The following runs, performed with PBEsol in the unnamed plane-wave code, seek the biaxial strain in the (001) plane that brings the Fermi velocity of LaS (rock salt) to 7.164 ×10⁵ m/s, with a tolerance of 0.010 ×10⁵ m/s. Calculations are available only at the following settings: -2.4, -1.6, -0.8 and 0 %.

The search begins at 0 %, where the result is 7.068 ×10⁵ m/s.
At the extreme setting used first, the value was too low. This leaves only the settings on one side to be tried. The run at -1.6 % gives 7.243 ×10⁵ m/s.
Linear estimation from the two latest results suggests a setting of about -0.88 %. The nearest one available, -0.8 %, returns 7.161 ×10⁵ m/s.
At -0.8 % the result, 7.161 ×10⁵ m/s, lies within the tolerance of the target, and the search ends after three runs.